### Matching a target effective hole mass within crystals that contain gallium

A crystal is sought among 8 crystals that contain gallium whose effective hole mass lies within 0.02 mₑ of 0.28 mₑ. The candidates are calculated in turn with PBE, run in CP2K 2026.2. The band gap of each candidate is known from earlier calculations and is listed below.

```
candidate    structure  band gap (eV)
Al5GaSb4AsP         Pm          0.458
ScGa2InO6           R3          2.521
GaIn2BiS6           R3          1.087
Al3Ga2As2P3         Cm          1.442
Al4GaIn2As7       Imm2          0.496
Ga5InN6             Pm          0.893
YScGaInN4         Pmm2          1.583
Y3Ga2InN6           Cm          1.347
```

For crystals that contain gallium, earlier results indicate that a larger band gap mostly goes with a larger effective hole mass. The search uses this relation. The calculation for Y3Ga2InN6, the first candidate, gives an effective hole mass of 0.66 mₑ. A candidate with a smaller band gap should bring the value down. The next one is Ga5InN6, whose band gap is 0.893 eV, and it gives 0.29 mₑ. This matches the target of 0.28 mₑ within the tolerance. The crystal sought has been found.